Which of the crystals that contain phosphorus has the wanted minimum optical phonon frequency

Among 11 crystals that contain phosphorus, we look for a minimum optical phonon frequency of 375.01 cm⁻¹ with a tolerance of 4.00 cm⁻¹. The minimum optical phonon frequency of each candidate is calculated with PBE in VASP, one at a time.

Each candidate's mean nearest-neighbour distance is known from earlier calculations. The values are:

| candidate | structure | mean nearest-neighbour distance (Å) |
|---|---|---|
| In4As3P | R3m | 2.64 |
| In3Sb2P | I-4m2 | 2.75 |
| Co2PBr | P-6m2 | 2.35 |
| Nb2AsP | Cm | 2.56 |
| Al2In4As3P3 | P3m1 | 2.52 |
| CdHgPCl | Pmm2 | 2.54 |
| KSn3P3 | Pnma | 2.68 |
| BPC2 | P222_1 | 1.71 |
| Al2GaP2N | P3m1 | 2.15 |
| Al5AsP4 | I-4 | 2.39 |
| GaInP2 | R3m | 2.43 |

The choice is guided by earlier results for crystals that contain phosphorus. In these, the crystals with a larger mean nearest-neighbour distance mostly have a lower minimum optical phonon frequency. First, Nb2AsP is calculated. The result is a minimum optical phonon frequency of 138.11 cm⁻¹. To raise the result, we choose a smaller mean nearest-neighbour distance. The candidate BPC2 (1.71 Å) gives 377.46 cm⁻¹. The value is within the tolerance. This crystal is therefore the one sought, and the search ends after two runs.